This search looks for the biaxial strain in the (001) plane that gives Zn3Te2Se (Cmc2_1) a mean nearest-neighbour distance of 2.559 Å, within 0.001 Å. All runs use Stillinger-Weber in LAMMPS. The available settings are 0, +1.5, +3 and +4.5 %, and no others can be run.

The first result, at 0 %, is 2.548 Å. We know that stretching a crystal usually moves its atoms apart. With the current value too low, that points toward +3 %, which comes out at 2.564 Å.

A linear estimate from the last two runs gives about +2.1 %. The nearest setting we can use is +1.5 %, and it gives 2.560 Å. The target of 2.559 Å is met within the tolerance, and the search ends here.